The question is which of 11 crystals that contain tin has a maximum atomic spin moment of 1.7 μB, within 0.1 μB. The maximum atomic spin moment is calculated with WC in FLEUR MaX-R8.1, one candidate at a time. The crystal structures were relaxed beforehand with PBE, not with the method used for these values.

The density of states near the Fermi level of every candidate is available from previous calculations, listed below.

```
candidate	structure	DOS within 0.2 eV of the Fermi level (states/eV per atom)
FeCu2SnS4	I-42m	0.365
MnRh2Sn	Heusler	0.502
Ce3Sn	Cu3Au type	3.188
LaRu3Sn2	P6/mmm	1.153
La2CuSnO6	R-3	0.502
MnSnBi	Fmmm	0.624
LaFe3Sn2	P6/mmm	1.021
InCoAu2Sn	P3m1	0.973
VFe2Sn	Heusler	1.066
Cr3Fe3Sn2	P-6m2	0.716
ZnFe6Sn	P2/m	0.719
```

Among crystals that contain tin, a higher density of states near the Fermi level has mostly gone together with a smaller maximum atomic spin moment in earlier results, and we can use that to pick candidates.

The first candidate is MnSnBi, and its maximum atomic spin moment comes out at 3.2 μB. The result is above the target, so I moved to a crystal with a higher density of states near the Fermi level, namely VFe2Sn (1.066 states/eV per atom). That gives 0.7 μB. Fitting a straight line to the last two results gives a density of states near the Fermi level of about 0.889 states/eV per atom. The remaining candidate closest to that is InCoAu2Sn (0.973 states/eV per atom), and it comes out at 1.6 μB. So this crystal is the one, found after three runs.